Screening of crystals that contain palladium for a target product of resistivity and mean free path

Calculations with PBEsol in VASP 6.6.1 are made, candidate by candidate, to find which of 9 crystals that contain palladium reaches a product of resistivity and mean free path of 9.82 ×10⁻¹⁶ Ω m² within 0.20 ×10⁻¹⁶ Ω m². Earlier calculations give the volume per atom of every candidate, as listed in the following table.

| candidate | structure | volume per atom (Å³) |
|---|---|---|
| Ti2Pd | P4/nmm | 15.73 |
| LiPd | WC type | 13.48 |
| In2AuPd2 | P3m1 | 18.89 |
| CoPd | P4/mmm | 12.67 |
| Ti3Pd2 | I4/mmm | 15.58 |
| FePd | WC type | 13.21 |
| PdIr3 | Cu3Au type | 14.17 |
| Cu2PdSn | P-6m2 | 16.44 |
| AuPdSn2 | P-3m1 | 20.86 |

Earlier results for crystals that contain palladium show that those with a larger volume per atom mostly have a larger product of resistivity and mean free path. For crystals that contain palladium, this is used to guide the choice.

For AuPdSn2, the first candidate, a product of resistivity and mean free path of 11.28 ×10⁻¹⁶ Ω m² is obtained.

With the result too high, In2AuPd2 is calculated next, as its volume per atom of 18.89 Å³ is smaller. The value obtained is 11.00 ×10⁻¹⁶ Ω m².

As the last value lies above the target, Cu2PdSn, with a smaller volume per atom of 16.44 Å³, follows. It yields 8.32 ×10⁻¹⁶ Ω m².

From the results so far and the rule guiding the search, a volume per atom between 16.44 Å³ and 18.89 Å³ is indicated for the wanted crystal. No untried candidate falls in this range, and the search is ended after three runs. The closest result was obtained for In2AuPd2, with 11.00 ×10⁻¹⁶ Ω m².